Which strain along [100] under uniaxial stress gives TiSiGe (F222) a density of 5.668 g/cm³? A result within 0.010 g/cm³ counts as a hit. Runs are made with PBEsol in GPAW. The runs are limited to -3, -1.5, 0, +1.5 and +3 %.

The first setting tried is +1.5 %. It yields 5.548 g/cm³. So far the result is too low. Since stretching a crystal usually lowers its density, we move to -1.5 %. The result is 5.662 g/cm³. The tolerance is met. The search took two runs in total.